**Tuning the lattice parameter c of LiMnAsO4 (Pnma) by share of Mn replaced by Fe**

The question is which share of Mn replaced by Fe gives LiMnAsO4 (Pnma) a lattice parameter c of 4.884 Å, within 0.003 Å. Runs at several settings with r2SCAN in the unnamed code answer it. For reference, the available settings are 0, 25, 50, 75 and 100 %, and no others.

The search starts at 25 %, with a result of 4.898 Å. With the value too high and only one point so far, we add a run at 75 %, which gives 4.871 Å.

The last two points define a straight line that meets the target at about 51 %. At 50 %, the closest available setting, the value is 4.885 Å. With this, the target of 4.884 Å is reached within the tolerance, and no further runs are needed.